We looked for the biaxial strain in its plane at which In8Te4Se3S (single layer) has a film height of 5.35 Å, to within 0.01 Å, using PET-MAD-S 1.6 in UPET. Calculations could be set up at 0, +0.75, +1.5 and +3 % and at no other settings.

At 0 %, the first calculation gave 5.48 Å.

After the first run at the end of the range gave too high a value, the only settings left were on one side of it. We ran +1.5 % next. The result was 5.42 Å.

Following a straight line through the last two points, the target should be reached near +3.25 %. We used +3 %, the nearest available setting, and obtained 5.36 Å.

The value was within the tolerance, so we stopped after three runs.